We look for the strain along [001] under uniaxial stress at which NbC (rock salt) has a Fermi velocity of 8.099 ×10⁵ m/s. A difference of 0.006 ×10⁵ m/s is allowed. The runs use PBEsol in the unnamed plane-wave code. The choice is limited to -0.75, 0, +0.75 and +1.5 %. A run at a setting in between is not possible.

Our first calculation is at -0.75 %. It yields 8.217 ×10⁵ m/s. We started at an extreme setting. The value there is too high. This leaves settings on one side only. Next comes +0.75 %, with a result of 8.144 ×10⁵ m/s. A straight line through the last two runs reaches the target at about +1.67 %. The nearest available setting is +1.5 %. It gives 8.098 ×10⁵ m/s. The result lies within the tolerance of the target value. We stop.